Finding a crystal with a given Young's modulus among crystals of space group C2/m

Among 12 crystals of space group C2/m, one with a Young's modulus of 208 GPa, within 8 GPa, was to be found. Candidates were calculated one at a time with SevenNet-l3i5 in SevenNet. From earlier calculations, the following values of volume per atom are available for the candidates:

| candidate | volume per atom (Å³) |
|---|---|
| Sr2RuBiO6 | 14.75 |
| InCuO | 17.07 |
| AlGa6N7 | 9.57 |
| Na7LiO8 | 12.33 |
| Co3Cu2 | 11.03 |
| W2MoSi6 | 13.68 |
| Hf2NbVN4 | 10.85 |
| RbKTa2O6 | 16.77 |
| Zn2CuSnO4 | 13.39 |
| Cu5AuSn6 | 20.05 |
| CoNi2Pt3 | 13.58 |
| Hf4Ti4C5 | 14.01 |

For crystals of space group C2/m, a larger volume per atom has been found in earlier results to go mostly with a lower Young's modulus. The choice was guided by this. The search was started with RbKTa2O6, which gave 70 GPa. Too low, so the search moved to a smaller volume per atom, choosing Na7LiO8 at 12.33 Å³. It gave 53 GPa. Against the rule of thumb, Na7LiO8 took the result further from the target. Evidently the volume per atom is not the only thing that matters, and the search went on. To bring the result up, AlGa6N7 was taken next, as its volume per atom of 9.57 Å³ is smaller. It gave 255 GPa. By a linear estimate through the last two results, the target lies at a volume per atom of about 10.21 Å³. Among the remaining candidates, Hf2NbVN4 is closest, at 10.85 Å³, and gave 285 GPa. For Hf2NbVN4, the result went the wrong way, which shows that the volume per atom does not decide everything. The search was continued from there. To bring the result down, Co3Cu2 was taken next, as its volume per atom of 11.03 Å³ is larger. It gave 211 GPa. With this value the target of 208 GPa is reached within the tolerance, and this crystal was taken as the answer after five runs.